### Crystals that contain lithium: search by volume per atom

We search 10 crystals that contain lithium for one with a volume per atom of 7.95 Å³, within 0.40 Å³, and calculate each candidate in turn with SevenNet-l3i5 in SevenNet.

The known mean atomic mass of every candidate appears in the following table.

| candidate | structure | mean atomic mass (u) |
|---|---|---|
| LiInSi2O6 | C2/c | 27 |
| Li2TaNbS6 | R3 | 48 |
| LiTa2CuO6 | R3 | 53 |
| LiBC | P6_3/mmc | 10 |
| Li2La | cubic Laves | 51 |
| Li6AsPO8 | P23 | 17 |
| Li2NbSbO6 | P4/m | 32 |
| LiAgSnN2 | P-4m2 | 52 |
| NaLi4F5 | I4/mmm | 15 |
| LiNbGeO5 | Pnma | 32 |

Earlier results for crystals that contain lithium suggest a rule of thumb. If the mean atomic mass is higher, the volume per atom is mostly larger as well, and this steers the search.

For Li2La, the first candidate, we get 26.24 Å³. We need a lower result, so we take LiBC, with a lower mean atomic mass of 10 u. The calculation gives 7.67 Å³. The search therefore ends with this crystal as the one we are looking for.